Screening films that contain manganese for a target net spin moment per atom

The candidates are 8 films that contain manganese. The goal is a net spin moment per atom of 2.3 μB, within 0.1 μB. Each candidate is calculated separately with LDA (VWN) in FLEUR. The crystal structures were relaxed beforehand with PBEsol. Earlier calculations give the density of states near the Fermi level for every candidate. They are listed below.

```
candidate	crystal structure	film	DOS within 0.2 eV of the Fermi level (states/eV per atom)
MnS(001)	rock salt	9.9 Å	0.767
MnRh2Re(110)	–	8 Å, Re at the surface	1.337
Li2Mn(0001)	–	15 Å, Mn at the surface	0.778
MnZn(110)	CsCl type	10.4 Å	0.850
NbMnP(010)	Pnma	7.1 Å	0.950
MnPd(110)	CsCl type	4.3 Å	0.518
MnFeNi2(001)	–	8 Å, Mn at the surface	1.055
MnRh(110)	–	8 Å, Mn at the surface	1.116
```

Earlier results for films that contain manganese show that those with a higher density of states near the Fermi level mostly have a smaller net spin moment per atom. This guides the choice of candidates.

NbMnP(010) is calculated first. It gives 0.4 μB.

Since the value is too low, the next crystal needs a lower density of states near the Fermi level. MnPd(110) has a density of states near the Fermi level of 0.518 states/eV per atom. Its calculated value is 2.3 μB.

This crystal meets the tolerance. The search among candidates is complete.